## The share of Al replaced by In at which ScAl3O6 (Cm) reaches a given formation energy

The task here is to find the share of Al replaced by In at which the formation energy of ScAl3O6 (Cm) comes to -2.603 eV/atom, within 0.060 eV/atom. We answer it by calculation with SCAN in VASP 6.6.1. Calculations are available only at the following settings: 0, 33.3, 66.7 and 100 %.

We begin at 100 % and obtain -2.295 eV/atom. The first run used a setting at one end of the available range, and its value came out too high. Only the settings on one side of it therefore remain, and the next is 66.7 %, which gives -2.612 eV/atom. With this result inside the tolerance, the search is complete. It took two runs. An interpolation between the runs places the exact value of -2.603 eV/atom at about 67.6 %.